For MoS2 (single layer), the task is to tune the share of Mo replaced by Ta until the mean nearest-neighbour distance is 2.4310 Å, within 0.0030 Å. Each setting is calculated with PBEsol in the unnamed code. The available settings are 0, 25, 50, 75 and 100 %, and any answer must come from this list.

The first run, at 25 %, gives 2.4013 Å.

The result falls short of the target, but one run alone cannot show which way to move. We therefore ran 75 %, which gives 2.4317 Å.

That meets the target of 2.4310 Å within the tolerance, which ends the search after two runs.

An interpolation between the runs puts the exact value of 2.4310 Å at about 73.8 %.